The aim is to find, among 15 crystals of space group C2/m, one with a formation energy of -0.870 eV/atom, within 0.080 eV/atom. We calculate the formation energy for one candidate at a time with SevenNet-l3i5+D3(BJ) in SevenNet 0.13.0.

We already have the mean atomic mass for all candidates, as shown here:

\begin{tabular}{lr}
\hline
candidate & mean atomic mass (u) \\
\hline
Hg3Sb2S2Cl8 & 79.5 \\
Zn3Bi2S2Cl8 & 64.1 \\
Al4GeO8 & 23.7 \\
ZrSi3O8 & 25.3 \\
Hg3Bi2S2Cl8 & 91.2 \\
Ba2LaNbO6 & 60.2 \\
LaMg2TaO6 & 46.4 \\
Cd3Bi2S2Cl8 & 73.5 \\
ZrHf2S6 & 71.2 \\
YInN2 & 57.9 \\
Mg2In2O5 & 39.8 \\
Hf2In2O7 & 63.5 \\
Sc4InN5 & 36.5 \\
SnSeS & 76.6 \\
AlInCu2O4 & 41.6 \\
\hline
\end{tabular}

In earlier results for crystals of space group C2/m, the ones with a higher mean atomic mass have mostly had a higher formation energy too. We use this to pick the next candidate. We start with AlInCu2O4, which gives -1.569 eV/atom. The result is below the target, so the next candidate should have a higher mean atomic mass. YInN2, with 57.9 u, comes out at -0.883 eV/atom. This is the crystal the search was after, found after two runs.